A mean nearest-neighbour distance of 2.4062 Å, within 0.0030 Å, was sought for Ge (diamond) by varying the share of Ge replaced by Si. All runs were performed with Tersoff in LAMMPS. Calculations can be performed only at the following settings: 0, 37.5, 50, 87.5 and 100 %.

A first run was made at 87.5 % and gave 2.3593 Å. As the value was too low and the direction of change was not yet known, a second run was made at 50 %. It gave 2.3996 Å. Since the last step approached the target without reaching it, the setting was moved further, to 0 %, yielding 2.4495 Å. As the target is bracketed by 0 % and 50 %, the next calculation was carried out at 37.5 %, which gave 2.4076 Å. This result is within the tolerance, so the search was concluded. Between the runs, exactly 2.4062 Å is reached by interpolation at about 39.7 %.